For NiSb2Te4 (single layer), we look for the biaxial strain in its plane at which the work function equals 4.288 eV to within 0.007 eV. Each run uses PBE in GPAW. Runs are possible only at 0, +1, +2 and +3 %, so the answer is limited to these settings.

The first run, at 0 %, gives 4.249 eV. Run one was made at the edge of the available settings. Its value was too low, which leaves settings on one side only. Setting +2 % comes next and gives 4.335 eV.

A straight line through the last two runs reaches the target at about +0.9 %. The nearest available setting is +1 %, which gives 4.290 eV. With this, the target is met and the search is complete.